Our goal is a volume per atom of 10.68 Å³ for Li2FeO3 (Cmc2_1), within 0.02 Å³, and the setting we can change is the biaxial strain in the (100) plane. We find it by running PBEsol calculations in VASP. To answer this, we work with a short list of settings: -1, 0, +1 and +2 %. No other settings can be used for the runs.

To start, we run the calculation at 0 %. It gives 10.55 Å³. At this point the result is too low. Here a basic fact helps us: stretching a crystal usually gives it more volume. Following it, we choose +2 % for the next run and obtain 10.84 Å³. If we draw a straight line through the last two results, it meets the target at roughly +0.9 %. We take the closest available setting, +1 %, and get 10.69 Å³. This is within the tolerance, so we stop. In total the search needed three runs.